Using VASP with PBEsol, we search for the biaxial strain in the (001) plane that brings the in-plane stress of MgF2 (rutile) to -1.841 GPa within 0.200 GPa. The accessible settings are restricted to -1, -0.5, +0.5 and +1 %.

The run at -0.5 % returns -0.958 GPa.

The result so far is too high. Given that more stretching needs more tensile stress, -1 % is run next and yields -1.942 GPa.

With this result within tolerance, the search for -1.841 GPa ends.